Candidates: 13 crystals that contain nitrogen. Wanted: a maximum zone-centre phonon frequency without LO shift of 759.74 cm⁻¹, tolerance 20.00 cm⁻¹. The maximum zone-centre phonon frequency without LO shift is computed candidate by candidate with MACE-MPA-0 in MACE 0.3.16. The mean nearest-neighbour distance of each candidate is known from earlier calculations. The table below lists them.

| candidate | mean nearest-neighbour distance (Å) |
|---|---|
| TaNbN (Cm) | 2.1567 |
| Si2GePbN4O2 (P1) | 1.7445 |
| LaZrNO2 (Pmma) | 2.1546 |
| Nb2VCN2 (I4/mmm) | 2.0971 |
| TaNb5N6 (C2/m) | 2.2145 |
| Zr2Ta3C2N3 (I4mm) | 2.2103 |
| TaMoN2 (P6_3/mmc) | 2.1822 |
| Hf4Ru2BN (P-3m1) | 2.4043 |
| YGaN2 (P4/mmm) | 2.3140 |
| Mo4N3 (I4/mmm) | 2.1439 |
| AlGaB2N4 (P-42m) | 1.7075 |
| Sr4Bi2PN (Amm2) | 2.8723 |
| TaNb7C4N4 (C2) | 2.2421 |

Earlier results for crystals that contain nitrogen show a trend. Those with a larger mean nearest-neighbour distance mostly have a lower maximum zone-centre phonon frequency without LO shift. This guides the choice of the next candidate.

1. The first candidate is TaMoN2. Its maximum zone-centre phonon frequency without LO shift comes out as 523.14 cm⁻¹.
2. The value is too low, so the search moves to a smaller mean nearest-neighbour distance. Si2GePbN4O2 has 1.7445 Å, and its result is 889.89 cm⁻¹.
3. Too high. So the next pick has a larger mean nearest-neighbour distance. Nb2VCN2, with 2.0971 Å, gives 750.80 cm⁻¹.

This is the crystal the search was for. The search ends.